Screening crystals that contain nitrogen by minimum direct gap

Goal: among 14 crystals that contain nitrogen, find one with a minimum direct gap of 3.7 eV, within 0.1 eV. Minimum direct gap is calculated one candidate at a time with r2SCAN in GPAW. All structures were relaxed with PBEsol before these calculations.

The table lists the known mean atomic mass of each candidate.

| candidate | structure | mean atomic mass (u) |
|---|---|---|
| ScInN2 | C2/m | 47 |
| Al2GaInN4 | I-4 | 37 |
| Sc2GaN3 | I4/mmm | 34 |
| AlGa4InN6 | P3m1 | 42 |
| Si3Ge3N8 | R3 | 30 |
| YScGaN3 | P3m1 | 41 |
| GaAl3N4 | P-43m | 26 |
| AlGa5N6 | Cm | 38 |
| GaInN2 | Cm | 53 |
| Ga3AlN4 | P3m1 | 37 |
| Y2GaBN4 | P3m1 | 39 |
| Ga3AlN4 | Cm | 37 |
| Al2GaInN4 | P3m1 | 37 |
| Y2InN3 | P-3m1 | 56 |

Earlier results on crystals that contain nitrogen show a trend: where mean atomic mass is higher, minimum direct gap is mostly smaller. Candidates are chosen with this in mind.

Starting point Al2GaInN4 (I-4), result 2.6 eV. This lies below the target. A crystal with a lower mean atomic mass is tried next: Si3Ge3N8, at 30 u. The result is 3.7 eV. Search closed. Si3Ge3N8 reaches 3.7 eV against a target of 3.7 eV.